**Finding the pressure at which SiC (zinc blende) reaches a chosen lattice parameter a**

This section shows how the pressure needed for a lattice parameter a of 4.3361 Å in SiC (zinc blende) can be found by calculation. We accept a deviation of 0.0030 Å and use PBEsol in Quantum ESPRESSO. The calculations can be carried out only at the following settings: 0, 3, 6 and 9 GPa.

To begin with, we try 0 GPa, and the result is 4.3561 Å.

Our result is too high, and we use what is known to decide the next step. As pressure usually shortens the lattice parameters, the appropriate setting is 6 GPa. With it we obtain 4.3189 Å.

If we draw a straight line through the last two runs, it meets the target at roughly 3.2 GPa. We therefore take the nearest available setting, 3 GPa, and obtain 4.3370 Å.

This lies within the tolerance, and we stop the search at this point.